## Matching a target transverse speed of sound within crystals that contain magnesium

Which of 13 crystals that contain magnesium has a transverse speed of sound of 2.745 km/s, within 0.040 km/s? I calculate the transverse speed of sound with MACE-MPA-0 in MACE 0.3.16, one candidate at a time. The candidates and their known mean atomic mass are as follows.

```
candidate    structure  mean atomic mass (u)
MgCd4O5           R-3m                  55.4
MgZnSiS4          Imma                  35.1
Mg2ZnS3           P3m1                  35.0
MgZn3Te2Se2         Pm                  79.2
MgZn2Se3          P3m1                  65.3
MgZnCd2S4         Amm2                  55.3
Mg14InSb         P-6m2                  36.1
MgGeN2           I-42d                  31.2
Mg2InAgS4        I-42m                  49.9
SrCaMg4         P6_3mc                  37.5
MgNi2Ge        Heusler                  53.6
Mg2ZnCdTe4         R3m                  92.1
Mg2Zn3CdO6          C2                  37.8
```

For crystals that contain magnesium, earlier results link a higher mean atomic mass to a lower value of transverse speed of sound in most cases. I pick candidates with this in mind. First I calculate MgGeN2 and get 4.304 km/s. That is too high, so I take a crystal with a higher mean atomic mass next: MgZn3Te2Se2, whose mean atomic mass is 79.2 u. It gives 2.039 km/s. Drawing a straight line through the last two points, I expect the target near a mean atomic mass of 64.2 u. I take MgZn2Se3, at 65.3 u the nearest one left, and get 2.259 km/s. A straight line through the last two results puts the target at a mean atomic mass of about 34.6 u. Of the candidates left, Mg2ZnS3 comes nearest, with 35.0 u, and it gives 2.915 km/s. The straight line through the last two results crosses the target at a mean atomic mass near 42.9 u. The nearest candidate still open is Mg2Zn3CdO6, with 37.8 u, and its result is 2.752 km/s. This crystal meets the target, and I end the search.